# Crystals of space group P2/m: selection by shear modulus

Among 10 crystals of space group P2/m, one is sought whose shear modulus lies within 4.00 GPa of 168.61 GPa. The shear modulus is obtained candidate by candidate from PBE calculations in the unnamed plane-wave code.

The table below lists the mean nearest-neighbour distance for each candidate, taken from earlier calculations.

| candidate | mean nearest-neighbour distance (Å) |
|---|---|
| TiSi3O8 | 1.81 |
| NaLiSn4As4 | 2.77 |
| HfW3O8 | 2.00 |
| Mg3CdO4 | 2.17 |
| Pb4TeSeS2 | 3.05 |
| Y4As3F3 | 2.39 |
| NbVW2 | 2.72 |
| BaCaCd4Sb4 | 3.00 |
| Hf3GeO8 | 2.02 |
| ScAlIn2N4 | 2.21 |

For crystals of space group P2/m, earlier calculations indicate that the shear modulus is mostly lower where the mean nearest-neighbour distance is larger. The selection of candidates follows this trend.

The first calculation, for BaCaCd4Sb4, yields 17.57 GPa. The value lies below the target, so HfW3O8, whose mean nearest-neighbour distance of 2.00 Å is smaller, is calculated next, giving 110.98 GPa. The result falls short of the target. The next candidate is therefore TiSi3O8, whose mean nearest-neighbour distance is smaller at 1.81 Å, and it yields 169.03 GPa. The result falls within the tolerance of the target, so this is the crystal being sought.